This entry determines the biaxial strain in the (11-20) plane at which the minimum direct gap of InTlB2O6 (R-3) reaches 3.90 eV, within 0.01 eV, using HSE06@PBE calculations in GPAW. All structures were first relaxed with r2SCAN. The data cover the settings -3, -2, -1 and 0 % and no others.

A first calculation at 0 % returns 3.79 eV. Too low a value at the very first setting, which lies at one end of the range, leaves settings on one side only. Of these, -1 % is tried next and gives 3.85 eV. Drawing a straight line through the two latest results puts the target near -1.8 %. At -2 %, the nearest setting, the result is 3.90 eV. The search is complete after three runs, since the result lies within the tolerance.